At which share of Fe replaced by Co does the volume per atom of TiFe (CsCl type) come to 12.343 Å³, within 0.010 Å³? This question is answered here with PBEsol calculations in VASP 6.6.1. Only the settings 0, 25, 50, 75 and 100 % were available for the runs.

At 100 %, the first calculation gives 12.642 Å³. Run one used an end setting and came out too high. That leaves settings on one side only. Next is 50 %, which gives 12.504 Å³.

The last step went in the right direction but not far enough, so the next run was made further on at 25 %, which gives 12.423 Å³. A linear estimate from the last two runs puts the target near 0 %, so I chose the nearest available setting, 0 %, where the result is 12.348 Å³. This value is sufficiently close to the target, and so no further runs were needed.